For Ga2InP3 (Imm2), the minimum direct gap depends on the biaxial strain in the (001) plane. The search seeks a minimum direct gap of 1.100 eV, within 0.010 eV. The calculations use CP2K 2026.2 with PBEsol. Runs can be made at -2, -1, 0, +1 and +2 % only.

At 0 %, the first result is 1.074 eV. This is too low. One run does not show which way to go. A second run is made at −2 %. It gives 1.131 eV. A straight line through the last two runs reaches the target at about −0.9 %. The nearest available setting is −1 %. It gives 1.106 eV. The result lies within the tolerance. No further runs were needed.